Finding a crystal with a chosen surface energy among films with (11-20) faces

The question in this section is which of 10 films with (11-20) faces has a surface energy of 0.80 J/m², to within 0.04 J/m². The surface energy was calculated one candidate at a time with PBEsol in GPAW. For each of the candidates, the mean nearest-neighbour distance is known from previous calculations. These values are given below.

| candidate | crystal structure | film | mean nearest-neighbour distance (Å) |
|---|---|---|---|
| AlInAsP(11-20) | R3m | 8.1 Å | 2.43 |
| Si2C(11-20) | P3m1 | 9.6 Å | 1.94 |
| GaAs(11-20) | wurtzite | 6.0 Å | 2.45 |
| ZnCdSeS(11-20) | P3m1 | 6.1 Å | 2.36 |
| Cs2NaBr3(11-20) | P-3m1 | 9.5 Å | 3.19 |
| MnZnO2(11-20) | P-6m2 | 5.3 Å | 1.99 |
| CaGe2(11-20) | P6_3mc | 4.0 Å | 2.58 |
| InAuTe2(11-20) | P3m1 | 9.1 Å | 2.73 |
| Si3GeSnC3(11-20) | P3m1 | 8.4 Å | 1.95 |
| AlAg(11-20) | WC type | 7.3 Å | 2.67 |

The choice of candidates was guided by earlier results for films with (11-20) faces, in which a larger mean nearest-neighbour distance is mostly accompanied by a lower surface energy. First, Si2C(11-20) was calculated, and the result is 1.40 J/m². Since the result is too high, I moved to CaGe2(11-20), whose mean nearest-neighbour distance is larger at 2.58 Å, and this gives 0.82 J/m². This is close enough to 0.80 J/m² to meet the tolerance, so this crystal is the one that was wanted.